The question here is which strain along [100] under uniaxial stress brings the volume per atom of Al2GaInN4 (Pm) to 11.72 Å³ within 0.01 Å³. It is answered with PET-OMAD-S+D3(BJ) calculations in UPET. At settings other than -0.75, 0, +0.75 and +1.5 %, no runs could be done.

The first run, at 0 %, gives 11.67 Å³. Up to this point the value was too low. It is known that stretching a crystal usually gives it more volume, so the search moved to +0.75 % and obtained 11.72 Å³. The run at +0.75 % gives 11.72 Å³, which meets the target of 11.72 Å³. In total, two runs were needed.